The task is to locate the strain along [0001] under uniaxial stress for which the mean nearest-neighbour distance of AlAg (WC type) equals 2.812 Å, with a tolerance of 0.002 Å. All runs use SevenNet-0 in SevenNet 0.13.0. Runs can be carried out at 0, +0.8, +1.6 and +2.4 %, and at no other settings.

The first run, at 0 %, gives 2.791 Å.

As the result is too low and stretching a crystal usually moves its atoms apart, the search moves to +0.8 %. That run gives 2.801 Å.

From a straight line through the latest two points, the target is expected at about +1.68 %. The next run therefore uses +1.6 %, the closest available setting, and yields 2.811 Å.

Since the target of 2.812 Å is met within the tolerance, the search stops here.